We search 13 crystals of space group Amm2 for a volume per atom of 9.6 Å³. The tolerance is 0.6 Å³. Candidates are calculated one at a time with optB88-vdW in VASP. Each candidate's mean atomic mass is known in advance, as follows:

```
candidate	mean atomic mass (u)
Ti3CoPd2Ge3	70.4
AlBAsN	31.7
Mo3B2C	53.6
Ti3Ag5	85.4
V3B2C	31.1
BaTiO3	46.6
YScSb4	103.5
InAuBrCl	106.8
InCuBrCl	73.4
InBAsN	53.6
Nb3B2C	52.1
Hf3Ti2NbN6	67.3
Ta3B2C	96.1
```

Earlier results for crystals of space group Amm2 show a trend. Those with a higher mean atomic mass mostly have a larger volume per atom. We use this to guide the choice.

We calculate YScSb4 first. Its volume per atom is 26.3 Å³.

The result is too high. AlBAsN has a lower mean atomic mass, namely 31.7 u. It comes out at 16.5 Å³.

Too high. The next choice is V3B2C, whose mean atomic mass is lower, at 31.1 u. Its result is 9.9 Å³.

This crystal is the one sought. The search took three runs.